### Lattice parameter c of SiO2 (rutile) as a function of pressure

Which pressure gives SiO2 (rutile) a lattice parameter c of 2.669 Å, within 0.001 Å? Runs with r2SCAN in VASP 6.6.1 settle it. Calculations can be done at 0, 2, 4 and 8 GPa and at no other setting.

The first run, at 0 GPa, gives 2.672 Å.
The value so far is too high. Since pressure usually shortens the lattice parameters, the next setting is 4 GPa. It gives 2.666 Å.
A linear estimate from the last two runs puts the target near 2.0 GPa. The closest setting, 2 GPa, gives 2.669 Å.
The result lies within the tolerance, so no further run is needed.

The table gives every run from this text in the order it was made.

| pressure (GPa) | c (Å) |
|---|---|
| 0 | 2.672 |
| 4 | 2.666 |
| 2 | 2.669 |